## Selecting among crystals that contain hafnium by minimum direct gap

The task is to find a crystal with a minimum direct gap of 7.49 eV, within 0.20 eV, among 11 crystals that contain hafnium. Each candidate is calculated separately with evGW0@r2SCAN in VASP. The calculations start from structures relaxed with another method, r2SCAN.

The candidates and their known mean atomic masses appear in the table.

```
candidate  structure  mean atomic mass (u)
Zr3HfO8         R-3m                 48.35
HfO2            Pnma                 70.16
HfTi7O16          P1                 32.06
BaHfAl2O6     P4/mmm                 46.58
Ba2ZrHfO6     P4/mmm                 64.04
Hf2GeN4        P-3m1                 69.38
Hf2InCuO6         R3                 63.13
Hf3GeO8         Cmmm                 61.34
ZrHfPb2O6     P4/mmm                 78.01
HfSiO4         F-43m                 45.10
Li2HfF6        P-31m                 34.04
```

Among crystals that contain hafnium, a higher mean atomic mass has in earlier results mostly gone together with a smaller minimum direct gap. The search draws on this tendency. For Ba2ZrHfO6, the first candidate, the calculation yields 5.41 eV. The next candidate, Zr3HfO8, has a lower mean atomic mass of 48.35 u, since the last result was too low. It gives 5.52 eV. Since the value is too low, the next candidate should have a lower mean atomic mass. For Li2HfF6 (34.04 u), the result is 12.67 eV. The last two results define a straight line. It reaches the target at a mean atomic mass of roughly 44.41 u, so HfSiO4, at 45.10 u, is next. Its value is 7.44 eV. The tolerance is satisfied. The search ends with this crystal.